# Screening crystals of space group Amm2 that contain selenium for a target mean nearest-neighbour distance

This section describes a search among 10 crystals of space group Amm2 that contain selenium for one whose mean nearest-neighbour distance equals 2.71 Å, within 0.01 Å. Each candidate is calculated individually with PET-OMat-S in UPET.

For all candidates, the mean atomic mass is available in advance. The values are as follows.

```
candidate	mean atomic mass (u)
Cu2ZnSnSe4	78
Cd3CoSeS3	71
Hf3P2Se2S	98
KHf2InSe6	98
Hf3P2SeS2	93
MnZn3Te3Se	89
Mg2Cd2TeSeS2	68
Zn2Cd2TeSeS2	78
Mg7PbTe2Se6	69
KLuHf2Se6	104
```

Among crystals of space group Amm2 that contain selenium, a higher mean atomic mass has mostly been found together with a larger mean nearest-neighbour distance in earlier results, and the search is directed accordingly. The first calculation is carried out for Hf3P2SeS2 and yields a mean nearest-neighbour distance of 2.57 Å. As the result is too low, a candidate with a higher mean atomic mass is taken next. For Hf3P2Se2S (98 u), the calculation gives 2.59 Å. This is too low, so a crystal with a higher mean atomic mass is chosen next: KLuHf2Se6, with a mean atomic mass of 104 u. It gives 2.70 Å. At 2.70 Å, the value for KLuHf2Se6 is sufficiently close to 2.71 Å, completing the search after three runs.